For GaFe3 (P6_3/mmc), at which biaxial strain in the (0001) plane does the density of states near the Fermi level come to 0.744 states/eV per atom within 0.006 states/eV per atom? This is settled by PBEsol calculations in GPAW 26.7.0. Runs can only be done at -1.5, 0, +1.5 and +3 %. Nothing in between is available.

A first calculation at 0 % comes out at 0.785 states/eV per atom. Too high so far. A second run at +1.5 % is needed to see which way to move. Result: 0.740 states/eV per atom. This meets the target of 0.744 states/eV per atom to within the tolerance, and the search ends.